The question is at which share of As replaced by Sb the Debye temperature of BAs (zinc blende) reaches 672.0 K, within 10.0 K. Calculations with PBEsol in VASP answer it. Calculations are available only at 0, 33.3, 66.7, 83.3 and 100 %, so the answer must be chosen from these settings.

The first run, at 66.7 %, gives 520.7 K. The value is below the target. As a single point gives no direction, the next run is at 100 %, which yields 468.7 K. After the step in the wrong direction, the search reverses and continues at 0 % with a result of 677.3 K. This meets the target of 672.0 K within the tolerance, and no further runs are needed.